**Locating a given effective hole mass among crystals that contain yttrium**

The aim was to find which of 12 crystals that contain yttrium had an effective hole mass of 1.38 mₑ, within 0.07 mₑ. The effective hole mass was calculated with PBEsol in VASP for one candidate at a time. These calculations were performed on structures relaxed in advance with PBE.

Previously calculated values of the band gap for the candidates were as follows.

| candidate | structure | band gap (eV) |
|---|---|---|
| YNbO4 | P2_1/c | 2.092 |
| YAl2InO6 | R32 | 2.172 |
| YTaO4 | P-4m2 | 2.318 |
| YScTa2O8 | C2 | 3.748 |
| YNbO4 | P-4m2 | 1.662 |
| YAl3B2N6 | P3m1 | 2.270 |
| Y2ScAlN4 | P-42m | 0.830 |
| YSc4GaN6 | C2 | 0.428 |
| YAl2InN4 | P-42m | 1.225 |
| YAlGa4N6 | Cm | 1.943 |
| YSc4InN6 | C2 | 0.668 |
| YSc2Al2InN6 | P1 | 2.357 |

Among crystals that contain yttrium, a larger band gap had been found mostly to go with a larger effective hole mass in earlier results. The search made use of this trend. The search began with YAlGa4N6, which gave an effective hole mass of 1.49 mₑ. As the value exceeded the target, the next candidate was YNbO4 (P-4m2), whose band gap was smaller at 1.662 eV. The result was 1.49 mₑ. Being too high, the result led to the choice of YAl2InN4, a crystal with a smaller band gap of 1.225 eV, which yielded 1.35 mₑ. This crystal satisfied the requirement of 1.38 mₑ, and the search closed after three runs.